Target: a maximum atomic spin moment of 6.816 μB, within 0.010 μB, among 12 crystals that contain gadolinium. Candidates are run one by one with r2SCAN in the unnamed plane-wave code.

Known mean nearest-neighbour distance of the candidates, from earlier calculations, is listed below.

```
candidate   structure  mean nearest-neighbour distance (Å)
Gd3GaO6            R3                                 2.10
Gd4BiSbO4      P4/mmm                                 2.51
Gd2Ti2O7        Fd-3m                                 2.03
GdNbO4         I4_1/a                                 1.96
Gd4BiSbO4        Pmmn                                 2.51
GdYGe2           Amm2                                 2.83
Gd4BiSbC4      P4/mmm                                 2.61
GdIr3      Cu3Au type                                 2.86
GdB3C3            R3m                                 1.67
GdYCuO4          Cmcm                                 2.11
GdGaO3            R3c                                 2.02
NaGdInHg       P4/nmm                                 3.18
```

Among crystals that contain gadolinium, a larger mean nearest-neighbour distance has mostly gone with a larger maximum atomic spin moment in earlier results, and the choice follows this.

The first candidate is Gd4BiSbO4 (P4/mmm). Its maximum atomic spin moment comes out at 6.915 μB. The result exceeds the target, so the search moves to a smaller mean nearest-neighbour distance: Gd2Ti2O7 (2.03 Å) yields 6.823 μB. This is the crystal that was sought, and the search ends.